Finding the shear strain between [110] and [001] that gives Cu3Pd2 (P4/mmm) the right mean nearest-neighbour distance

The question is which shear strain between [110] and [001] gives Cu3Pd2 (P4/mmm) a mean nearest-neighbour distance of 2.4667 Å, within a tolerance of 0.0020 Å. Each step is a calculation with LDA, carried out in VASP 6.6.1. Runs are available at 0, +1.12, +2.25 and +3.38 % and at no other settings.

To begin with, a run at +2.25 % gives 2.4809 Å.

Too high, then. With just one result there is no telling which way to turn, so the search tries +3.38 % next and obtains 2.4676 Å.

The result sits close enough to the target to count as a hit, and the search finishes after two runs.